Target mean nearest-neighbour distance of NbWSi4 (Amm2): scan over biaxial strain in the (010) plane

The task was to find the biaxial strain in the (010) plane at which the mean nearest-neighbour distance of NbWSi4 (Amm2) reached 2.6463 Å, within 0.0010 Å. This was answered with calculations using PBE in GPAW 26.7.0. Calculations were possible only at 0, +0.75, +1.5 and +2.25 %, so the search was restricted to these settings.

We started at +0.75 %, which gave 2.6397 Å.

The next setting followed from physics: stretching a crystal usually moves its atoms apart. As the value was too low, we ran +1.5 %, which gave 2.6461 Å. This met the requirement, and no further runs were made.